Screening single layers for a target electron affinity

Among 13 single layers, a crystal is sought whose electron affinity equals 4.99 eV to within 0.09 eV. Candidates are calculated one after the other with PBEsol in GPAW 26.7.0. The calculations were performed on structures relaxed beforehand with PBE. The table below gives, for each candidate, the band gap from earlier calculations.

| candidate | band gap (eV) |
|---|---|
| Hf2SeS3 | 0.853 |
| ScBiS3 | 2.025 |
| SnSe2 | 0.781 |
| PbS | 1.395 |
| Bi4Te2Se3S | 0.700 |
| Zr2Se3S | 0.379 |
| CaBiS2F | 0.887 |
| ZrHfSe2S2 | 0.680 |
| Al2SeS2 | 0.490 |
| SbAsN2 | 1.768 |
| ScBiTeSe2 | 0.820 |
| SnPbCl4 | 2.380 |
| Hf2TiSeS5 | 0.387 |

Earlier results for single layers show that those with a larger band gap mostly have a smaller electron affinity. This guides the choice of candidates.

1. The first crystal calculated is PbS, with the result 2.92 eV.
2. As the value falls short of the target, the next candidate is chosen with a smaller band gap. This is Hf2TiSeS5 (0.387 eV), which yields 5.56 eV.
3. A straight line through the last two results puts the target at a band gap of about 0.605 eV. ZrHfSe2S2 comes nearest among those left, at 0.680 eV. It gives 5.23 eV.
4. A straight line through the last two results puts the target at a band gap of about 0.893 eV. Of those left, CaBiS2F comes nearest (0.887 eV), and it gives 4.18 eV.
5. A straight line through the last two results puts the target at a band gap of about 0.727 eV. Of the remaining candidates, Bi4Te2Se3S comes nearest (0.700 eV), and it gives 4.99 eV.

This candidate meets the target of 4.99 eV: Bi4Te2Se3S gives 4.99 eV. The search required five runs.